The task is to find the pressure that brings the lattice parameter c of Al2BN3 (P3m1) to 7.2035 Å. A deviation of up to 0.0050 Å is accepted. We use PET-OMAD-S in UPET. The calculations can be done at 0, 3, 6, 9 and 12 GPa only.

First, a run at 3 GPa. It gives 7.1769 Å.
The value so far is too low. It is known that pressure usually shortens the lattice parameters. The next run therefore used 0 GPa and gave 7.2024 Å.
This meets the target of 7.2035 Å within the tolerance. The search ends after two runs.